Using UPET with PET-OMAD-S+D3(BJ), we search for the biaxial strain in its plane at which the film height of Hf3Se2S4 (single layer) equals 3.146 Å to within 0.005 Å. We are restricted here to a fixed set of settings, namely -1.5, -0.75, 0, +0.75 and +1.5 %.

A first run at 0 % gives a value of 3.091 Å. We are too low so far, but one point alone does not show the direction. A run at +1.5 % gives 3.040 Å. A straight line through the last two runs reaches the target at about −1.62 %. The nearest setting available is −1.5 %, which gives 3.143 Å. Since this falls within the tolerance, the search ends after three runs.